# Share of Sr replaced by Ca needed for a chosen Young's modulus in SrTe (rock salt)

I look for the share of Sr replaced by Ca that gives SrTe (rock salt) a Young's modulus of 60.0 GPa, within 0.4 GPa. Method: PBEsol, run in VASP 6.6.1. I have no settings other than 0, 25, 50, 75 and 100 % to work with.

At 50 % the result is 57.8 GPa. Too low, direction unknown. I try 100 % and get 63.0 GPa.

A linear estimate gives about 71 %. I take 75 %, the nearest setting, and get 60.0 GPa. That meets the target of 60.0 GPa, and I end the search.